# Finding the biaxial strain in the (0001) plane that gives Nb2C (CdI2 type) the wanted maximum zone-centre phonon frequency without LO shift

Which biaxial strain in the (0001) plane gives Nb2C (CdI2 type) a maximum zone-centre phonon frequency without LO shift of 592.2 cm⁻¹, within 1.0 cm⁻¹? Calculations with PBE in CP2K 2026.2 settle this. Only -1, -0.5, 0, +0.5 and +1 % are available as settings for the runs.

The first run, at 0 %, gives 605.1 cm⁻¹.

This is too high, and one run does not show which way to go, so we try +0.5 % next. It gives 598.5 cm⁻¹.

A straight line through the last two runs reaches the target at about +0.98 %. The nearest available setting is +1 %, which gives 591.8 cm⁻¹.

That is close enough to the target of 592.2 cm⁻¹, and the search ends.

Here are all of these runs in one table, in the order we ran them.

```
strain (%)  max. phonon at Γ, no LO shift (cm⁻¹)
0                                          605.1
0.5                                        598.5
1                                          591.8
```